Here the goal is a gap between filled and empty levels of 3.00 eV, to within 0.09 eV, and the candidates are 8 selenium-doped crystals. Using PBEsol in the unnamed plane-wave code, we calculate them one at a time.

Earlier calculations already give the change in volume per atom of each candidate, as listed below.

| candidate | crystal structure | defect | change in volume (%) |
|---|---|---|---|
| CdSiAs2 | I-42d | Se-doped, cell of 32 atoms | 0.84 |
| Sr3Si2Sb4 | C2/c | Se-doped, cell of 36 atoms | -1.44 |
| ZnGeO3 | R3c | Se-doped, cell of 40 atoms | 5.06 |
| GaInP2 | Cm | Se-doped, cell of 36 atoms | 1.15 |
| Mg2Zn3S5 | R3m | Se-doped, cell of 30 atoms | 0.97 |
| Sc2Ge2O7 | C2/m | Se-doped, cell of 33 atoms | 1.74 |
| Ba3SrTa2O9 | P6_3/m | Se-doped, cell of 30 atoms | 2.81 |
| Ag3AsS4 | Pmn2_1 | Se-doped, cell of 32 atoms | 0.79 |

Previous results give us a rule of thumb for selenium-doped crystals. When their change in volume per atom is larger, their gap between filled and empty levels is mostly larger too, and this guides the choice.

Se-doped Sr3Si2Sb4 goes first, and its gap between filled and empty levels comes out at 0.00 eV. The value lies below the target. A crystal with a larger change in volume per atom should help, so Se-doped Sc2Ge2O7 (1.74 %) is next, giving 3.00 eV. That settles it: this crystal is the one we were after.